The share of Y replaced by In at which YCuO2 (R-3m) reaches the volume per atom I was after

My question here is simple: what share of Y replaced by In brings the volume per atom of YCuO2 (R-3m) to 14.808 Å³, give or take 0.080 Å³? To find out, I ran r2SCAN calculations in the unnamed code. Only the following settings could be computed: 0, 33.3, 66.7 and 100 %.

My first run, at 0 %, gives 15.311 Å³. At the edge of the available range, the first setting gives a value above the target. The search is thus restricted to one side. Setting 33.3 % is tried next and yields 14.807 Å³. This falls within the tolerance, and I stopped there. By interpolation between the runs, 14.808 Å³ itself lies at about 33.2 %.